Searching crystals that contain selenium for a given minimum direct gap

Which of 11 crystals that contain selenium has a minimum direct gap of 4.018 eV, within 0.100 eV? Candidates are calculated one at a time, using G0W0@PBEsol in VASP. The geometries are PBEsol-relaxed. The table below gives the known mean atomic mass of each candidate.

```
candidate           mean atomic mass (u)
BeCd3Se2S2 (P3m1)                   71.0
YTlSe2 (R-3m)                      112.8
SiSe2 (P3_121)                      62.0
MgSe (zinc blende)                  51.6
Al2GaInSe6 (Pm)                     71.2
MgZnCdSe3 (P3m1)                    73.2
CaSe (rock salt)                    59.5
Y2Se3 (P-3m1)                       82.9
Tl3AsSe3 (R3m)                     132.1
MgZn2Se3 (P3m1)                     65.3
Mg4TeSe3 (P3m1)                     57.7
```

Earlier results for crystals that contain selenium show a trend. Those with a higher mean atomic mass mostly have a smaller minimum direct gap. This guides the choice.

The first candidate is MgZn2Se3. Its minimum direct gap comes out at 2.495 eV. This undershoots. The search turns to MgSe, whose mean atomic mass is lower at 51.6 u. The result is 4.060 eV. The result matches 4.018 eV. This crystal is the answer.